At which biaxial strain in the (001) plane does the in-plane stress of ZrV2 (cubic Laves) come to -2.3 GPa, within 0.2 GPa? This was determined from PBEsol calculations in the unnamed plane-wave code. Within this study, runs can be made at -2.4, -1.2, +1.2 and +2.4 % and at no other setting.

The first run, at +1.2 %, gives 1.2 GPa.

At this stage the result was too high. It is known that more stretching needs more tensile stress, so -2.4 % was chosen next, giving -2.4 GPa.

The result agrees with the target of -2.3 GPa within the tolerance, so the search stopped here.